# Control of volume per atom in SiO2 (I4/mmm) by pressure

For SiO2 (I4/mmm), the pressure is sought at which the volume per atom equals 16.423 Å³ to within 0.070 Å³. Each run uses SevenNet-0 in SevenNet. The available settings are limited to 0, 3, 6, 9 and 12 GPa.

We start at 3 GPa, which gives 17.416 Å³. So far the value is too high. The next setting, 6 GPa, is chosen on the side indicated by the fact that pressure lowers the volume per atom, and it gives 17.045 Å³.

A linear estimate from the last two runs places the target near 11.0 GPa. The closest setting that can be run is 12 GPa, and it gives 16.378 Å³. This run is within the tolerance, and the search concludes after three runs.